**Picking out one of the crystals of three elements by its elastic constant C44**

The aim is to find, among 9 crystals of three elements, a crystal whose elastic constant C44 is 81 GPa to within 4 GPa. Each candidate is calculated in turn with PET-MAD-S 1.6 using UPET. The candidates and their volumes per atom, as obtained in earlier calculations, are as follows:

```
candidate  structure  volume per atom (Å³)
Na2BrN         P-6m2                21.239
GaW4Te8        F-43m                25.143
Si4GeC          P3m1                17.133
Ta3WC4          R-3m                10.897
Al2CuIr       P4/mmm                13.236
TaNbN           P31m                13.427
Cs3IBr2        P-6m2                51.544
Li3AuBr4      I4/mmm                22.132
VMoC2            R3m                12.136
```

Since earlier results for crystals of three elements show that a larger volume per atom mostly comes with a lower elastic constant C44, that relation is used to decide which candidate to try. Starting with TaNbN, the calculation gives 115 GPa. As the result lies above the target, the search continues with Na2BrN, where the volume per atom is larger at 21.239 Å³, and obtains 9 GPa. Drawing a straight line through the two most recent results suggests a volume per atom near 15.933 Å³, so the next candidate is Si4GeC, with 17.133 Å³, which yields 59 GPa. Unfortunately this one ends without a hit. Every result so far, read together with the rule that steered the search, points to a volume per atom between 13.427 Å³ and 17.133 Å³, and none of the candidates we haven't tried yet lies in that range. For the record, Si4GeC came closest to 81 GPa with 59 GPa.